Calculations with PBE, performed in VASP, are used to locate the strain along [100] under uniaxial stress at which Zn4Cu (C2/m) has a density of 7.524 g/cm³, within 0.006 g/cm³. Within this study, a crystal can be computed at 0, +1, +2 and +3 % only.

The first run, at 0 %, gives 7.650 g/cm³. It is well established that stretching a crystal usually lowers its density. As the current result was too high, the setting +2 % was the sensible next choice, and it returned 7.567 g/cm³. Drawing a straight line through the last two points places the target near +3.0 %. The run is made at +3 %, the nearest possible setting, and returns 7.522 g/cm³. The result falls within the tolerance, which concludes the search.